The aim is to find the biaxial strain in the (001) plane at which SrTi2PbO6 (I-42m) has a strain normal to the plane of −0.52 %, to within 0.07 %. Calculations use PBEsol in VASP. The setting can take the values -1, -0.5, +0.5 and +1 %, and runs at intermediate settings are not possible.

Starting from −0.5 %, the calculation returns 0.41 %. The value so far is too high. Since a crystal that is stretched in a plane usually gets thinner across it, the next run moves to +1 %. It gives −0.76 %.

A straight line through the last two runs reaches the target at about +0.69 %. The nearest available setting is +0.5 %, which gives −0.39 %. No setting meets the tolerance. The target of −0.52 % lies between the results for +0.5 % and +1 %, which are neighbouring settings, but neither is close enough. The nearer one is +0.5 %, with −0.39 %. A straight line between the two results reaches the target at about +0.68 %.